Our aim was to tune the biaxial strain in the (0001) plane until the minimum direct gap of W2Mo2Se7S (P3m1) came within 0.01 eV of 0.74 eV. All runs were done in VASP with r2SCAN+rVV10. Our choice was restricted to the settings we could actually run, which were 0, +0.5, +1 and +1.5 %.

The run at +1 % comes out at 0.69 eV. This is lower than we want, and we need a second point to see which way to go. At 0 % we get 0.79 eV.

From a straight line through the last two runs we expect the target at about +0.50 %. The nearest setting is +0.5 %, giving 0.74 eV. This meets the target of 0.74 eV within the tolerance, which ends the search.

The table below lists all the runs described above, in the order in which they were made.

```
strain (%),minimum direct gap (eV)
1,0.69
0,0.79
0.5,0.74
```